### Selection from crystals of space group P4mm by Young's modulus

Calculations with PET-MAD-S 1.6 in UPET were used to find, among 11 crystals of space group P4mm, one whose Young's modulus is 123.06 GPa, within 10.00 GPa. One candidate was calculated at a time. The table below gives the volume per atom for each candidate, as obtained in earlier calculations.

| candidate | volume per atom (Å³) |
|---|---|
| K2Mg2SbP | 28.22 |
| Cs2Mg2SbP | 32.37 |
| Zn3Ag3Au2 | 16.19 |
| Ta2Mo2Si7Ge | 13.95 |
| Ag4SbAs | 19.70 |
| Ba2Zr2N3F3 | 16.68 |
| Na2Mg2SbP | 24.18 |
| Rb2Mg2SbP | 30.16 |
| Ti3Al11W2 | 15.33 |
| HfTi2NbN4 | 10.49 |
| TiTaAlRh | 15.55 |

Earlier results for crystals of space group P4mm show that those with a larger volume per atom mostly have a lower Young's modulus, and this was used to guide the choice of candidates.

The search was started with Rb2Mg2SbP, which gave 43.77 GPa. Too low, so the search moved to a smaller volume per atom, choosing Na2Mg2SbP at 24.18 Å³. It gave 34.45 GPa. The rule of thumb did not hold for Na2Mg2SbP: its result lies further from the target. So more than the volume per atom counts, and further candidates were calculated. To bring the result up, Ag4SbAs was taken next, as its volume per atom of 19.70 Å³ is smaller. It gave 21.55 GPa. The result for Ag4SbAs moved away from the target, against the rule of thumb, so the volume per atom is not all that counts. The search was continued. To bring the result up, Ta2Mo2Si7Ge was taken next, as its volume per atom of 13.95 Å³ is smaller. It gave 360.36 GPa. From a straight line through the last two results, a volume per atom of about 17.98 Å³ would be needed. Ba2Zr2N3F3, with 16.68 Å³, is the closest of those left and gave 121.73 GPa. This crystal is therefore the one that was looked for, and the search was ended there.